The question here is which of 14 films with (100) faces has an ionisation energy of 2.25 eV, within 0.20 eV, with the ionisation energy calculated for one candidate at a time at the HSE06 level in VASP 6.6.1. The geometries entering these calculations stem from an earlier relaxation with PBEsol.

Earlier calculations provide the band gap for every candidate, as summarised below.

\begin{tabular}{lrrr}
\hline
candidate & crystal structure & film & band gap (eV) \\
\hline
Ba5P4(100) & Pnma & 8.3 Å & 1.0 \\
Si3GeSn2(100) & Imm2 & 8.2 Å, H-capped & 1.6 \\
CdCu2GeSe4(100) & I-42m & 14.3 Å & 1.4 \\
ZrHfO4(100) & P2\_1 & 10.1 Å & 4.9 \\
AgIO4(100) & I-42m & 7.8 Å & 1.5 \\
MgZnHg3Te5(100) & Imm2 & 9.1 Å & 1.7 \\
BaIF(100) & P4/nmm & 6.9 Å & 4.1 \\
ZrO2(100) & P4\_2/nmc & 9.0 Å & 4.5 \\
Al3As2P(100) & I-4m2 & 7.9 Å & 1.9 \\
Cs3H3Br2F4(100) & – & 9 Å, Br at the surface & 5.3 \\
HfTiO4(100) & Pmn2\_1 & 7.8 Å & 5.5 \\
AlNO4(100) & P2\_1 & 11.6 Å & 3.8 \\
TiSiO4(100) & Cmmm & 15.6 Å & 2.5 \\
SiGeSn(100) & C2/m & 12.4 Å, H-capped & 1.1 \\
\hline
\end{tabular}

For films with (100) faces, earlier results show that the band gap and the ionisation energy mostly rise together, with a larger band gap usually coinciding with a higher ionisation energy, and the search made use of this.

The search starts with SiGeSn(100), for which the calculation gives 4.75 eV. The value lies above the target, which points to a candidate whose band gap is smaller. For Ba5P4(100), with 1.0 eV, the result is 2.36 eV. This value matches the target of 2.25 eV within the tolerance, so this crystal is the one sought.